Among 8 crystals that contain indium, we seek one with a band gap of 0.264 eV to within 0.050 eV, calculating the band gap with LDA in Quantum ESPRESSO for one candidate at a time. All structures had been optimised with PBE before the present calculations. For each candidate, the mean atomic mass is available in advance and is shown below.

| candidate | structure | mean atomic mass (u) |
|---|---|---|
| Al2GaInN4 | P3m1 | 36.82 |
| AlInAs2 | P-4m2 | 72.91 |
| AlIn2N3 | P-3m1 | 49.77 |
| In2F | CdI2 type | 82.88 |
| In2AsP | R3m | 83.88 |
| In3Pd5 | Pbam | 109.57 |
| In2Cd3SiO8 | Cm | 51.64 |
| MgGaInO4 | Imma | 38.98 |

Among crystals that contain indium, previous calculations show that a higher mean atomic mass generally accompanies a smaller band gap. The selection is informed by this correlation.

The first candidate, MgGaInO4, gives a band gap of 1.983 eV. With the value too high, a higher mean atomic mass is sought, and In3Pd5 (109.57 u) is selected. It returns 0.000 eV. With the value too low, a lower mean atomic mass is sought, and In2F (82.88 u) is selected. It returns 0.000 eV. The result is below the target, so AlInAs2, with a lower mean atomic mass of 72.91 u, is calculated next and gives 0.267 eV. The result for AlInAs2, 0.267 eV, meets the target, completing the search after four runs.